The aim is to determine at which biaxial strain in the (001) plane the volume per atom of TiRh (P4/mmm) reaches 15.225 Å³, within 0.009 Å³. This is addressed with calculations at the PBE level in CP2K. Calculations are available only at 0, +1.2, +2.4 and +3.6 %.

A first calculation at +2.4 % yields 15.194 Å³. Stretching a crystal usually gives it more volume, as is known. As the value so far is too low, the search continues with +3.6 %, which produces 15.228 Å³. The value is thus close enough to the target of 15.225 Å³, and the search concludes.